**Searching crystals of space group Cm that contain nitrogen for a chosen density**

Here are 12 crystals of space group Cm that contain nitrogen. We want one whose density comes to 5.95 g/cm³, within 0.10 g/cm³. Candidates are calculated one after another with PET-MAD-S 1.6 in UPET. Each candidate comes with a known mean atomic mass:

| candidate | mean atomic mass (u) |
|---|---|
| ScAl2GaN4 | 28.08 |
| ScGa2B3N6 | 25.07 |
| ZrGePb2N4 | 79.29 |
| Al3GaIn2N6 | 38.70 |
| Sc2AlBN4 | 22.97 |
| NbV3N5 | 35.09 |
| Al3Ga2InP2N4 | 37.77 |
| Ga4AsN3 | 49.48 |
| AlB3As2N2 | 29.66 |
| AlB3P2N2 | 18.67 |
| AlB3Sb2N2 | 41.37 |
| AlGa3Sb2N2 | 63.46 |

Earlier results for crystals of space group Cm that contain nitrogen show a pattern. Those with a higher mean atomic mass mostly have a higher density. That helps steer the search.

The first candidate is ScGa2B3N6. Its density comes out at 4.65 g/cm³. That is too low, so the next candidate should have a higher mean atomic mass. The choice is Al3GaIn2N6, whose mean atomic mass is 38.70 u. It gives 5.29 g/cm³. A straight line through the last two results puts the target at a mean atomic mass of about 52.76 u. Of the candidates left, Ga4AsN3 comes nearest, at 49.48 u. It gives 5.94 g/cm³. That result is close enough to the target of 5.95 g/cm³. The search ends with this crystal.